The question to be answered is which of 14 point defects in crystals that contain molybdenum has a maximum gap near the Fermi level of 1.30 eV, within 0.10 eV. The maximum gap near the Fermi level is calculated for one candidate at a time with PBEsol in the unnamed code.

The table below lists the distance to the site's neighbours of the candidates, taken from earlier calculations.

```
candidate  crystal structure                             defect  mean distance to neighbours (Å)
MoSeS                      –   P-doped, sheet, cell of 36 atoms                           2.3828
MoO3                  P2_1/c          Y-doped, cell of 32 atoms                           2.1887
Sr3MoO6               P2_1/c         Se-doped, cell of 40 atoms                           2.6281
CsLiMoO4               F-43m         Co-doped, cell of 28 atoms                           1.8817
BaMoO4                I4_1/a          W-doped, cell of 24 atoms                           1.7865
MoBi6O12                 R-3                            4.17% S                           2.5787
Ba3MoO6                 C2/m         Pb-doped, cell of 40 atoms                           2.4975
Na2MoO4               spinel          V-doped, cell of 56 atoms                           1.7155
WMoSe4                     –  Sb-doped, sheet, cell of 36 atoms                           2.7591
WMoS4                      –  Cl-doped, sheet, cell of 36 atoms                           2.4751
WMoSe2S2                   –                    8.33% Cl, sheet                           2.4669
Sr2ZnMoO6               I4/m         Ta-doped, cell of 40 atoms                           1.9752
WMoTe4                     –  Ta-doped, sheet, cell of 36 atoms                           2.7529
CaMo2PbO8                I-4         Ta-doped, cell of 24 atoms                           1.8704
```

Earlier results for point defects in crystals that contain molybdenum show that those with a larger distance to the site's neighbours mostly have a smaller maximum gap near the Fermi level. This is used to guide the choice of the next candidate. The first candidate chosen is Co-doped CsLiMoO4. Its maximum gap near the Fermi level is calculated as 1.89 eV. As the result is too high, Y-doped MoO3 is taken next, its distance to the site's neighbours of 2.1887 Å being larger. The calculation gives 1.32 eV. This result is within the tolerance of the target, so the search among the crystals is complete.